At what biaxial strain in the (100) plane does the strain normal to the plane of MoO3 (Cmcm) reach 0.26 %, within 0.02 %? Calculations with LDA in SIESTA 5.4.2 answer this. Runs are possible only at -1.6, -0.8, +0.8 and +1.6 %.

We start at +0.8 % and get -0.12 %.

The result is too low, and a crystal that is stretched in a plane usually gets thinner across it. So -0.8 % is the next setting. It yields 0.14 %.

A linear estimate from the last two points gives about -1.54 %. We run the closest available setting, -1.6 %, and get 0.27 %.

That is within the tolerance, so no further run is needed. Total: three runs.